Number of layers required for a target minimum direct gap in InCuTe2 (P-4m2)

This record addresses the following question: at which number of layers does the minimum direct gap of InCuTe2 (P-4m2) reach 1.26 eV, within 0.04 eV? The answer is determined by calculations with HSE06 in VASP. The geometries used here were obtained from an earlier relaxation with PBE+D3(BJ). The search is restricted to the computed settings, namely 1, 2, 3 and 5 layers.

Starting at 3 layers, the value obtained is 1.08 eV. The value is lower than required. A second run, at 1 layer, is needed to see which way it changes, and it gives 1.77 eV. With the target enclosed by the runs at 1 layer and 3 layers, the next calculation is at 2 layers, which gives 1.28 eV. The search therefore ends, having required three runs in total.